### The density of states near the Fermi level of films with (100) faces that contain tellurium: locating a chosen value

Here 13 films with (100) faces that contain tellurium are searched for a density of states near the Fermi level of 0.85 states/eV per atom, within 0.02 states/eV per atom, with one candidate at a time calculated by PBE in VASP.

Earlier calculations provide the mean nearest-neighbour distance for every candidate, as collected in the following table.

| candidate | crystal structure | film | mean nearest-neighbour distance (Å) |
|---|---|---|---|
| ZrWTe8(100) | P422 | 6.6 Å | 2.85 |
| Ti2TeO3(100) | – | 9 Å, Te at the surface | 2.05 |
| Ir3Te4Se2(100) | – | 10 Å, Se at the surface | 2.58 |
| TaNbTeC(100) | Imm2 | 9.6 Å | 2.32 |
| HfSiTe(100) | P4/nmm | 3.7 Å | 2.72 |
| PrSbTe(100) | P4/nmm | 4.4 Å | 3.03 |
| CrTeC(100) | Pmn2_1 | 6.8 Å | 1.99 |
| HfWTe8(100) | P422 | 6.6 Å | 2.85 |
| GaIn2Te3(100) | Immm | 8.7 Å | 2.92 |
| LaSbTe(100) | P4/nmm | 11.1 Å | 3.15 |
| CuBiTeO(100) | P4/nmm | 4.1 Å | 2.29 |
| IrTe2(100) | – | 10 Å, Te at the surface | 2.61 |
| Ir3Te4S2(100) | – | 10 Å, S at the surface | 2.52 |

The choice is guided by earlier results for films with (100) faces that contain tellurium: in these, a larger mean nearest-neighbour distance mostly comes with a higher density of states near the Fermi level.

1. For CrTeC(100), the first candidate, the result is 0.28 states/eV per atom.
2. The value falls short, so the choice falls on a larger mean nearest-neighbour distance: Ir3Te4Se2(100) (2.58 Å) yields 0.68 states/eV per atom.
3. With the result below the target, HfSiTe(100) is chosen for its larger mean nearest-neighbour distance of 2.72 Å. It gives 0.85 states/eV per atom.

Since this is within the tolerance of the target value, this crystal is the one that was looked for, found after three runs.